**Finding the pressure that gives Ta3VS10 (P4mm) a chosen density**

For Ta3VS10 (P4mm), we want the pressure that gives a density of 3.278 g/cm³ within 0.010 g/cm³. Calculations with SevenNet-0 in SevenNet 0.13.0 settle this. Only the settings 0, 1, 2, 3 and 4 GPa are available for runs.

At 1 GPa, the first result is 3.328 g/cm³. The current result is too high. We know that pressure raises the density, so we move to 0 GPa, and the value there is 3.274 g/cm³. That is close enough to the target of 3.278 g/cm³, and the search stops. Interpolation between the runs gives about 0.07 GPa for exactly 3.278 g/cm³.